# The strain normal to the plane of Ge2SiN4 (R3m) versus the biaxial strain in the (0001) plane, and where it meets the target

Using PBE in VASP, I searched for the biaxial strain in the (0001) plane at which Ge2SiN4 (R3m) has a strain normal to the plane of 0.39 %, within 0.04 %. The available runs are at -1.5, -0.75, +0.75 and +1.5 %, and computing at any other setting was not possible.

The first run, at +1.5 %, gives -0.39 %. Here the physics helps: a crystal that is stretched in a plane usually gets thinner across it. With the current value too low, the search moves to +0.75 %, giving -0.20 %. Drawing a straight line through the last two points puts the target near -1.58 %. At -1.5 %, the closest setting available, the result is 0.41 %. With that, the target is met within tolerance and no further runs are needed.